The question addressed here is which of 12 crystals that contain niobium has a minimum direct gap of 2.1 eV, within 0.2 eV. The minimum direct gap is calculated with PBE0@PBE in GPAW 26.7.0, one candidate at a time. The calculations were performed on structures relaxed beforehand with PBE. The table below lists the candidates together with their mean atomic masses, which are already known.

| candidate | structure | mean atomic mass (u) |
|---|---|---|
| Li2TaNbO6 | P4mm | 38.4 |
| NaLiTaNbSe6 | R3 | 77.8 |
| NbAsO5 | P4/nmm | 35.4 |
| TaNbO5 | C2/m | 50.6 |
| NbSi2BiO8 | I-4m2 | 40.5 |
| TaNbO5 | Cmmm | 50.6 |
| NbBrO2 | P4/mmm | 51.2 |
| NaLiTaNbS6 | R3 | 49.6 |
| YNbO4 | P2_1 | 41.0 |
| LiNbO3 | R3c | 29.6 |
| Nb2Pd3S8 | Pbam | 58.6 |
| Ba2LuNbO6 | Fm-3m | 63.9 |

Within crystals that contain niobium, earlier results show a smaller minimum direct gap mostly accompanying a higher mean atomic mass, which guides the selection. For LiNbO3, the first candidate, the calculated minimum direct gap is 6.2 eV. The result lies above the target. Moving to a higher mean atomic mass, the next candidate is Ba2LuNbO6, at 63.9 u, and it gives 5.5 eV. As the value exceeds the target, the next candidate is chosen with a higher mean atomic mass. This is NaLiTaNbSe6 (77.8 u), which yields 2.0 eV. The result matches the target of 2.1 eV, so this is the crystal that was looked for.